This section records a search for the strain along [001] under uniaxial stress at which the density of ReWMo2S8 (Pmm2) equals 6.547 g/cm³ to within 0.006 g/cm³. All runs used PBE+D3(BJ) in VASP 6.6.1. Calculations are possible at -1.5, -0.75, 0, +0.75 and +1.5 % only, and at no other setting.

The first run, at 0 %, gives 6.580 g/cm³. So far the value is too high. Since stretching a crystal usually lowers its density, I moved to +1.5 %, which gives 6.516 g/cm³. Drawing a straight line through the last two points puts the target at about +0.77 %. At +0.75 %, the closest available setting, the result is 6.548 g/cm³. The run at +0.75 % gives 6.548 g/cm³ and meets the target of 6.547 g/cm³, after three runs.